### Searching crystals with the fluorite structure for one with the wanted maximum zone-centre phonon frequency without LO shift

I looked for one of 11 crystals with the fluorite structure with a maximum zone-centre phonon frequency without LO shift of 160 cm⁻¹ within 20 cm⁻¹, calculating the candidates one by one with PBE in Quantum ESPRESSO.

From earlier calculations, the volume per atom of each candidate is as follows:

```
candidate	volume per atom (Å³)
BeF2	7.958
ZrSe2	23.911
LiGa2	17.946
CoSi2	12.815
ZrS2	20.453
SrBr2	34.436
RuSi2	15.229
SiO2	8.028
BaCl2	33.657
TiO2	9.358
ZnF2	10.873
```

Past results for crystals with the fluorite structure show the volume per atom and maximum zone-centre phonon frequency without LO shift moving in opposite directions for the most part, with a larger volume per atom generally meaning a lower maximum zone-centre phonon frequency without LO shift. That shaped the order of the search. For ZnF2, the first candidate, the maximum zone-centre phonon frequency without LO shift came out as 343 cm⁻¹. That is too high, so the next candidate had a larger volume per atom: ZrSe2, at 23.911 Å³. It gave 150 cm⁻¹. This crystal fits the target, so no further candidates needed checking.